Calculations with LDA in VASP are used to find the thickness of a film with (110) faces at which the ionisation energy of BeSe (zinc blende) equals 6.110 eV to within 0.007 eV. Prior to the calculations reported here, each structure was relaxed with r2SCAN. Only the settings 3.7, 9.2, 14.6 and 20.1 Å were available for the runs.

The first run, at 9.2 Å, gives 6.164 eV.

One run does not reveal in which direction a lower value lies, so a second run is made at 3.7 Å. The result is 6.543 eV.

Since the last step moved away from the target, the search turns to 14.6 Å on the other side, giving 6.106 eV.

Since this result is close enough to the target of 6.110 eV, the search ends.